We ask at which pressure the change in volume per atom of InPd2Ge (C222) reaches -2.29 %, within 0.30 %. PET-MAD-S 1.6 calculations in UPET 0.3.1 answer this. Calculations are available only at 2.5, 5, 7.5 and 10 GPa.

A first run at 5 GPa yields -4.33 %. The value lies below the target. A second run, at 10 GPa, gives -7.69 % and shows the direction. Drawing a straight line through the last two results points to about 2.0 GPa. At the nearest setting, 2.5 GPa, the result is -2.33 %. This is within the tolerance of the target, so the search stops.